Calculations with PBEsol, performed in Quantum ESPRESSO, are used to determine the thickness of a film with (110) faces at which VRuSi (half-Heusler) attains a density of states near the Fermi level of 1.43 states/eV per atom, to within 0.02 states/eV per atom. The set of settings at which calculations were possible is limited to 4, 6, 8 and 10 Å.

The first calculation, at 10 Å, gives 1.11 states/eV per atom. A value that is too low at an extreme setting leaves only one direction open. Accordingly, 8 Å was examined next, and it gave 1.24 states/eV per atom.

The value approached the target without reaching it, so the setting is taken further, to 6 Å, where the result is 1.32 states/eV per atom. The last step moved the value in the right direction but not far enough, so the next calculation goes further, to 4 Å. It gives 1.44 states/eV per atom. This value meets the target of 1.43 states/eV per atom within the tolerance, so no further runs are required.